The question is which of 8 crystals of space group P6_3mc reaches a density of 4.87 g/cm³, within 0.09 g/cm³. Candidates are calculated one after another using PBE in VASP.

For guidance, the known mean atomic mass of all candidates:

\begin{tabular}{lr}
\hline
candidate & mean atomic mass (u) \\
\hline
Mn & 55 \\
MgZn2O3 & 34 \\
CdHg2Se3 & 125 \\
CdHg2Te3 & 149 \\
Ga2F & 53 \\
SiGe7 & 67 \\
GaSi2 & 42 \\
CdHg2S3 & 102 \\
\hline
\end{tabular}

Among crystals of space group P6_3mc, a higher mean atomic mass has mostly gone with a higher density in earlier results, so that guides which candidate to try.

The first candidate is CdHg2Se3. Its density comes out as 6.82 g/cm³. That is too high, so the next candidate should have a lower mean atomic mass: SiGe7, with 67 u, which gives 4.76 g/cm³. To raise the result, the next crystal has a higher mean atomic mass: CdHg2S3, at 102 u. Its calculation gives 6.31 g/cm³. Target 4.87 g/cm³ not reached. The rule behind the search and the results to date point to a mean atomic mass between 67 u and 102 u. No untried candidate lies there. The closest result came from SiGe7, with 4.76 g/cm³.